This brief searches 8 films with (101) faces for an electron affinity of 3.30 eV within 0.10 eV. Candidates are calculated one by one with PBEsol in VASP.

The table sets out the band gap of every candidate, as known from earlier calculations.

| candidate | crystal structure | film | band gap (eV) |
|---|---|---|---|
| Pt3S2O(101) | – | 9 Å, O at the surface | 0.3 |
| Sc2BiBrO4(101) | – | 7 Å, O at the surface | 2.8 |
| Na4SeS(101) | P4/mmm | 7.7 Å | 2.2 |
| BaSrCl4(101) | P4/mmm | 16.3 Å | 5.1 |
| Ba3Zn6As4P2(101) | – | 12 Å, P at the surface | 0.4 |
| HfO2(101) | P4_2/nmc | 14.6 Å | 4.1 |
| Pt3SeS2(101) | – | 9 Å, Se at the surface | 0.2 |
| MgTaNbO6(101) | P-42_1m | 8.4 Å | 2.8 |

The choice is guided by earlier results for films with (101) faces: where the band gap is larger, the electron affinity is mostly smaller.

The first candidate is Na4SeS(101), with an electron affinity of 1.81 eV.

As the value is below the target, Pt3SeS2(101) is chosen next for its smaller band gap of 0.2 eV. It yields 5.04 eV.

Above target. Next is Ba3Zn6As4P2(101), whose band gap is larger, at 0.4 eV. It returns 3.96 eV.

Search closed without a match. On the results so far and the rule guiding the search, the wanted crystal should have a band gap between 0.4 eV and 2.2 eV, but none of the untried candidates falls within that range. The nearest result was that of Ba3Zn6As4P2(101), at 3.96 eV.